Which of 10 crystals that contain sulfur has a minimum direct gap of 1.46 eV, within 0.08 eV? The minimum direct gap is calculated with PW91 in FLEUR, one candidate at a time. The crystal structures were relaxed beforehand with r2SCAN. Known values of mean atomic mass for all candidates:

| candidate | mean atomic mass (u) |
|---|---|
| Au2S (Pn-3m) | 142 |
| Pb3SeS2 (I4/mmm) | 127 |
| MgS (rock salt) | 28 |
| BaHfSO2 (P4/mmm) | 76 |
| BaS (rock salt) | 85 |
| PtS (P4_2/mmc) | 114 |
| Lu2BeP2S (P-6m2) | 75 |
| PbS (rock salt) | 120 |
| CdS (wurtzite) | 72 |
| HfPbSO2 (P4/mmm) | 90 |

Within crystals that contain sulfur, earlier data link a higher mean atomic mass with a smaller minimum direct gap in most cases. This guides the choice, and the rule is not applied beyond crystals that contain sulfur.

1. The search begins with BaHfSO2, whose minimum direct gap comes out at 2.44 eV.
2. The result exceeds the target. Next is PtS, whose mean atomic mass is higher at 114 u, and it gives 0.45 eV.
3. A linear estimate through the last two points gives a mean atomic mass of about 95 u, so HfPbSO2, at 90 u, is next. It yields 1.50 eV.

The search stops here, since this crystal meets the target. Total: three runs.